Goal: the pressure that brings the mean nearest-neighbour distance of TiOF2 (P4/mmm) to 1.8891 Å, within 0.0010 Å. Each run is a calculation with PBE in Quantum ESPRESSO. Runs are possible only at the following settings: 0, 1.5, 3, 4.5 and 6 GPa.

The run at 0 GPa comes out at 1.9085 Å. The value so far is too high. Since pressure usually brings the atoms closer together, the next run moves to 3 GPa, which gives 1.8953 Å. From the last two runs, a linear estimate gives 4.4 GPa. The closest setting available is 4.5 GPa, and it gives 1.8892 Å. This lies within the tolerance of the target, so the search ends here.

For reference, here are all of these runs in the order they were carried out.

```
pressure (GPa)  mean nearest-neighbour distance (Å)
0                                            1.9085
3                                            1.8953
4.5                                          1.8892
```